Finding the pressure that gives GePb4C3 (P-4m2) the wanted mean nearest-neighbour distance

This entry searches for the pressure at which the mean nearest-neighbour distance of GePb4C3 (P-4m2) is 2.34 Å, allowing 0.01 Å. PET-OMat-S calculations in UPET supply the values. The setup allows runs at 0, 2, 4 and 6 GPa, with no settings in between or beyond these.

I start at 0 GPa, which gives 2.40 Å.

The value so far is too high. Since pressure usually brings the atoms closer together, the next run moves to 2 GPa, which gives 2.38 Å.

A straight line through the last two runs reaches the target at about 6.0 GPa. The nearest available setting is 6 GPa, which gives 2.34 Å.

The target is reached at 6 GPa, where the value is 2.34 Å. In total, three runs were made.

The table below lists all runs described above, in the order in which they were made.

```
pressure (GPa)  mean nearest-neighbour distance (Å)
0                                              2.40
2                                              2.38
6                                              2.34
```